We seek the strain along [0001] under uniaxial stress at which the mean nearest-neighbour distance of Hg2SeS (P3m1) reaches 2.632 Å within 0.001 Å, using calculations with PET-OMat-S in UPET. Calculations are available only at -1, 0, +1 and +2 %.

The calculation at 0 % comes first and gives 2.629 Å.

The result is too low. It is known that stretching a crystal usually moves its atoms apart, which points to +1 %. The run at +1 % gives 2.632 Å.

This meets the target within tolerance, which ends the search.